Aluminium vacancies: identification of a crystal with a specified defect formation energy

The search covers 9 aluminium vacancies, with the aim of finding a defect formation energy of 1.743 eV (tolerance 0.400 eV). Candidates were calculated one after another with PET-OMat-S+D3(BJ) in UPET.

The outward shift of the neighbours of each candidate, taken from earlier calculations, is listed below.

| candidate | crystal structure | defect | mean outward shift of neighbours (Å) |
|---|---|---|---|
| AlIn3Sb2P2 | R3m | Al vacancy, cell of 31 atoms | -0.5 |
| AlSbSe3 | P3m1 | Al vacancy, cell of 34 atoms | 0.0 |
| AlGaIn2N4 | P3m1 | Al vacancy, cell of 31 atoms | 0.2 |
| Al4GeO8 | C2/m | Al vacancy (4-fold site), cell of 25 atoms | 0.1 |
| AlIn3O6 | R3 | Al vacancy, cell of 39 atoms | 0.2 |
| AlB2P3 | P3m1 | Al vacancy, cell of 23 atoms | -0.3 |
| GaAl3N4 | P-43m | Al vacancy, cell of 31 atoms | 0.2 |
| GaAlN2 | Pmc2_1 | Al vacancy, cell of 31 atoms | 0.2 |
| NaAlSi2O6 | C2/c | Al vacancy, cell of 39 atoms | 0.2 |

Within aluminium vacancies, earlier results link a larger outward shift of the neighbours to a higher defect formation energy in most cases. The candidates were chosen on this basis.

1. Starting with the Al vacancy in NaAlSi2O6, the defect formation energy comes out as 13.257 eV.
2. This is above the target, so a crystal with a smaller outward shift of the neighbours was chosen next: the Al vacancy in AlIn3Sb2P2, whose outward shift of the neighbours is -0.5 Å. It gives 1.429 eV.

The target is met by the Al vacancy in AlIn3Sb2P2, which gives 1.429 eV. The search took two runs.